**Effective electron mass among crystals that contain gallium**

The question considered here is which of 11 crystals that contain gallium has an effective electron mass of 0.384 mₑ, within 0.010 mₑ. The effective electron mass is calculated for one candidate at a time with HSE06 in VASP 6.6.1.

Previous calculations have established the band gap of all candidates. The values are collected in the table that follows.

| candidate | structure | band gap (eV) |
|---|---|---|
| Ga3InSb4 | P-43m | 0.4 |
| KGaS2 | I-42d | 3.8 |
| NaGaSe2 | I-42d | 2.8 |
| ScAlGa2O6 | C2/m | 3.6 |
| Ga4SiGeSe2 | I-4 | 1.5 |
| Ga2SiSe | I-42d | 1.8 |
| Li2Ga2TeSe3 | C2 | 2.9 |
| GaAlAs2 | P3m1 | 1.7 |
| Al2Ga4As3P3 | P3m1 | 1.8 |
| Ga2Au2TeS3 | C2 | 1.6 |
| YGaO3 | cubic perovskite | 4.3 |

The choice follows a trend seen in earlier results for crystals that contain gallium, in which a larger band gap mostly goes with a larger effective electron mass.

The search begins with NaGaSe2. Its effective electron mass is calculated to be 0.231 mₑ. This is too low, so a crystal with a larger band gap is taken next: YGaO3, whose band gap is 4.3 eV. It gives 0.485 mₑ. A straight line through the last two results places the target at a band gap of about 3.7 eV. Of the remaining candidates, KGaS2 comes nearest (3.8 eV), and it gives 0.357 mₑ. The search ends without a match. From the results so far and the rule that guided the search, the wanted crystal should have a band gap between 3.8 eV and 4.3 eV. None of the untried candidates falls in that range. The closest result was that of KGaS2, at 0.357 mₑ.